Here is the search for a density of 8.3 g/cm³, within 0.3 g/cm³, among 12 crystals that contain molybdenum. The density was calculated for one candidate at a time, with PBEsol in GPAW 26.7.0.

The mean atomic mass of each candidate, which was already available, is shown in the table that follows.

```
candidate   structure  mean atomic mass (u)
Ni8WMo           P4/m                  74.9
YTaMo4          F-43m                 108.9
WMoO5            I4mm                  51.4
Nb2MoN3         P-3m1                  54.0
CoNiMo2Si2       R-3m                  60.9
TiMoC           I-4m2                  51.9
PtMo2             R32                 129.0
ZrMoC2         P4/mmm                  52.8
WMoAs2P2           Cm                  81.9
VAl2Mo5         P-4m2                  73.1
TiMo2Si6         C222                  45.4
W4Mo             R-3m                 166.3
```

Within crystals that contain molybdenum, earlier results point to a higher density for those with a higher mean atomic mass in most cases, so I used that as a guide.

WMoAs2P2 was calculated first and gave a density of 8.7 g/cm³. Since the result is above the target, I picked Ni8WMo, whose mean atomic mass is lower, at 74.9 u. It came out at 11.0 g/cm³. So Ni8WMo broke the rule of thumb by moving away from the target, and the mean atomic mass isn't all that matters. The search carries on from here. With the result too high, I turned to TiMo2Si6, which has a lower mean atomic mass (45.4 u), and obtained 5.6 g/cm³. A linear estimate from the last two points suggests a mean atomic mass of roughly 60.2 u. The closest remaining candidate is CoNiMo2Si2 at 60.9 u, which gave 7.1 g/cm³. A straight line through the last two results puts the target at a mean atomic mass of about 73.3 u. Of those left, VAl2Mo5 comes nearest with 73.1 u, and it gave 8.3 g/cm³. This crystal fits the target, so no further candidates needed checking.